Data on La2ScAlO6 (P4/mmm): lattice parameter a versus pressure

The search described below seeks the pressure at which La2ScAlO6 (P4/mmm) has a lattice parameter a of 3.918 Å, within 0.006 Å, with every run done with PET-OMAD-S in UPET. Runs are available at 0, 5, 10 and 20 GPa and at no other settings, which means the setting in question can only be one of these.

The search begins at 20 GPa, where the result is 3.823 Å. It is known that pressure usually shortens the lattice parameters. With the current value too low, this pointed the search toward 10 GPa, and the run there gave 3.878 Å. A linear estimate from the last two results places the target near 2.7 GPa. The closest setting available is 5 GPa, where the value is 3.918 Å. This lies within the tolerance, so the search ends here after three runs.